The task is to set the biaxial strain in the (001) plane so that the volume per atom of SrTiO3 (cubic perovskite) is 12.183 Å³, give or take 0.020 Å³. We use PET-MAD-S 1.6 calculations in UPET. The runs are limited to -0.75, 0, +0.75 and +1.5 %.

We start at 0 %. The result is 11.917 Å³. It is known that stretching a crystal usually gives it more volume. The current value is too low, so the next setting was +0.75 %. This run gave 12.042 Å³. The last two runs give a linear estimate of about +1.60 %. The nearest available setting is +1.5 %. It gives 12.171 Å³. That is close enough to the target of 12.183 Å³. The search stops here.

Table of all runs, in the order they were carried out:

| strain (%) | volume per atom (Å³) |
|---|---|
| 0 | 11.917 |
| 0.75 | 12.042 |
| 1.5 | 12.171 |